Using RPBE in VASP, we calculate the Fermi velocity of TiN (rock salt) at several values of the strain along [111] under uniaxial stress until it reaches 6.767 ×10⁵ m/s, within 0.003 ×10⁵ m/s. Calculations are available only at -2, -1, 0, +1 and +2 %, so the answer has to be chosen from among these settings.

The search opens with a run at 0 %, which gives 6.749 ×10⁵ m/s.
The value is below the target, but one run alone does not show the direction, so we try +1 % next and obtain 6.689 ×10⁵ m/s.
The value moved away from the target. A run on the other side, at -1 %, gives 6.760 ×10⁵ m/s.
The direction was right, but the step was too small. Going on to -2 % yields 6.768 ×10⁵ m/s.
With this result inside the tolerance, the search is finished.
Interpolating between the runs, we estimate that a value of exactly 6.767 ×10⁵ m/s would lie at about -1.88 %.

The table below lists every run described above, in the order in which it was carried out.

| strain (%) | mean Fermi velocity (×10⁵ m/s) |
|---|---|
| 0 | 6.749 |
| 1 | 6.689 |
| -1 | 6.760 |
| -2 | 6.768 |